**Strain along [010] under uniaxial stress needed for a chosen effective electron mass in BaTiO3 (Amm2)**

The aim here is to find the strain along [010] under uniaxial stress at which BaTiO3 (Amm2) has an effective electron mass of 0.77 mₑ, to within 0.01 mₑ. The runs were done with PBEsol in VASP. Calculations are available only at the following settings: 0, +1, +2 and +3 %.

The search begins at 0 %, which gives 0.70 mₑ.

The first run sat at one end of the available settings and its value came out too low. That leaves only the settings on one side, so the next run uses +2 %, which gives 0.77 mₑ.

That is close enough to the target of 0.77 mₑ, and the search ends.